# Finding a crystal with a chosen mean nearest-neighbour distance among crystals that contain tellurium

The task is to find, among 11 crystals that contain tellurium, a crystal whose mean nearest-neighbour distance is 2.730 Å within 0.020 Å. The calculations use PBE+D3(BJ) in the unnamed plane-wave code. They are done one candidate at a time.

The table gives the known mean atomic mass of each candidate:

| candidate | structure | mean atomic mass (u) |
|---|---|---|
| ZnCd3Te4 | P-43m | 114.1 |
| Ga2TeSe | P6_3mc | 86.5 |
| HfPt3Te8 | C2/m | 148.7 |
| GaIn3TeSe3 | P3m1 | 97.3 |
| Bi4Te3S3 | C2/m | 131.5 |
| Al3GaTeSe3 | Cm | 64.4 |
| PtSnTe4 | P3m1 | 137.4 |
| Sb4Te3SeS2 | P1 | 101.3 |
| Ti3Te2O4 | P-3m1 | 51.4 |
| Ga9In3Te2SeS9 | P31m | 66.4 |
| Sb8Te6Se5S | P1 | 108.3 |

Earlier results for crystals that contain tellurium show a trend. Those with a higher mean atomic mass mostly have a larger mean nearest-neighbour distance. We use this to guide the choice. We start with Ti3Te2O4. The result is 2.262 Å. Below the target, so we move to a higher mean atomic mass. Bi4Te3S3 (131.5 u) yields 2.871 Å. Linear estimate from the last two results: mean atomic mass about 113.0 u. Closest remaining candidate ZnCd3Te4 (114.1 u) gives 2.717 Å. This is the crystal we wanted. No further candidates are needed.